Finding the shear strain between [11-20] and [0001] at which HfSe2 (CdI2 type) reaches a given minimum direct gap

In this exercise, the shear strain between [11-20] and [0001] is varied until the minimum direct gap of HfSe2 (CdI2 type) equals 2.064 eV within 0.004 eV. The values are calculated with G0W0@PBE using VASP. The geometries were not optimized anew: they had been relaxed beforehand with PBE+D3(BJ). Calculations are available only at the following settings: 0, +1.2, +2.4 and +3.6 %.

A first calculation at 0 % gives a value of 2.081 eV. The first run was made at the extreme setting, and the value obtained is too high. Only settings on one side remain, so +2.4 % is taken next. It gives 2.027 eV. Drawing a straight line through the two most recent points, we expect the target at roughly +0.8 %. The closest setting we can use is +1.2 %. It gives 2.061 eV. This lies within the tolerance of the target, and the search ends here after three runs.

All of the runs described so far are summarised below in the order of their execution.

\begin{tabular}{lr}
\hline
strain (\%) & minimum direct gap (eV) \\
\hline
0 & 2.081 \\
2.4 & 2.027 \\
1.2 & 2.061 \\
\hline
\end{tabular}